## Determination of the biaxial strain in the (001) plane at which PtRu (P4/mmm) attains a specified Fermi velocity

Which biaxial strain in the (001) plane gives PtRu (P4/mmm) a Fermi velocity of 4.78 ×10⁵ m/s, to a tolerance of 0.01 ×10⁵ m/s? Runs with WC in FLEUR settle the question. The geometries were taken from an earlier relaxation with r2SCAN. Only the settings -1.6, -0.8, 0, +0.8 and +1.6 % may be used for the runs.

The first calculation, at 0 %, yields 4.72 ×10⁵ m/s. The result lies below the target. To learn which way to go, a second calculation is made at +1.6 %, giving 4.59 ×10⁵ m/s. From the last two runs, a linear estimate puts the target at about −0.74 %. At −0.8 %, the nearest setting to this, the result is 4.78 ×10⁵ m/s. This falls within the tolerance of the target, so the search ends.